Picking a crystal by formation energy among crystals that contain gallium

Which of 12 crystals that contain gallium has a formation energy of -2.324 eV/atom, within 0.080 eV/atom? The formation energy is calculated with RPA@r2SCAN in VASP 6.6.1, one candidate at a time. The crystal structures were relaxed beforehand with r2SCAN, a different method from the one used for these values. Below, the known mean atomic mass of each candidate is listed:

| candidate | structure | mean atomic mass (u) |
|---|---|---|
| Ga4P3N | Pm-3m | 48.2 |
| GaAlSb2 | R3m | 85.1 |
| Mg2Al3GaO8 | R-3m | 23.4 |
| GaSe | rock salt | 74.3 |
| GaAlAs2 | R3m | 61.6 |
| ScGa2 | P6/mmm | 61.5 |
| GaSb | zinc blende | 95.7 |
| GaAgO2 | P3m1 | 52.4 |
| GaCuO2 | R-3m | 41.3 |
| GaAlP2 | R3m | 39.7 |
| MgGaInO4 | R3m | 39.0 |
| YGaCO | P6_3mc | 46.7 |

To pick the next candidate, we use a trend seen in earlier results for crystals that contain gallium: a higher mean atomic mass mostly comes with a higher formation energy.

The first candidate is ScGa2, with a formation energy of -0.559 eV/atom.

Too high. A lower mean atomic mass is needed, so Mg2Al3GaO8 (23.4 u) is next, giving -3.121 eV/atom.

From a linear estimate based on the last two results, the target lies near a mean atomic mass of 35.3 u. We take MgGaInO4 (39.0 u) and get -2.305 eV/atom.

Here the search ends, since this is the crystal we wanted.